Which of 14 crystals of space group C2 has a band gap of 2.63 eV, within 0.20 eV? Candidates are calculated one after another with r2SCAN, run in VASP. Structures were relaxed beforehand with PBEsol, not with the method used here. For guidance, the already known mean atomic mass of every candidate is tabulated below.

| candidate | mean atomic mass (u) |
|---|---|
| Ti2GeO6 | 29 |
| Ti2SiO6 | 24 |
| YScSi2O7 | 27 |
| InSbTe2Se | 114 |
| Ti2SnO6 | 34 |
| Zr2HfTiS6O2 | 53 |
| In2CuAuSn6 | 120 |
| Cd2Pb2Sb3P | 129 |
| MgZn3Ge4O12 | 35 |
| Al2In2SeS5 | 52 |
| ZrSiO4 | 31 |
| HfNiSi2Ge2 | 73 |
| ScIn3Si4O14 | 33 |
| In5AgTe8 | 122 |

Earlier results for crystals of space group C2 show that those with a higher mean atomic mass mostly have a smaller band gap. This was used to guide the choice.

The first candidate is Cd2Pb2Sb3P, with a band gap of 0.00 eV. Since the last value falls short of the target, a candidate with a lower mean atomic mass is chosen. HfNiSi2Ge2 (73 u) gives 0.00 eV. To bring the result up, YScSi2O7 is calculated next, with a lower mean atomic mass of 27 u. It gives 5.37 eV. A straight line through the last two results puts the target at a mean atomic mass of about 50 u. Of those left, Al2In2SeS5 comes nearest (52 u) and gives 1.85 eV. Too low. Next comes MgZn3Ge4O12, whose mean atomic mass is lower (35 u). Result: 2.75 eV. The crystal sought has been found.